### ZrB2 (P6/mmm): setting the maximum zone-centre vibration frequency through the choice of share of Zr replaced by Al

The aim was a maximum zone-centre vibration frequency of 854.6 cm⁻¹ for ZrB2 (P6/mmm), to within 10.0 cm⁻¹, by adjusting the share of Zr replaced by Al. The calculations used PET-OMAD-S in UPET. The available settings are limited to 0, 33.3, 66.7 and 100 %, so the answer has to be taken from among these.

At 66.7 %, the calculation gives 930.5 cm⁻¹.

Because the result is too high and the trend is not yet known, I ran a second calculation at 33.3 %. The result was 860.0 cm⁻¹.

With the result inside the tolerance, the search stops at this point.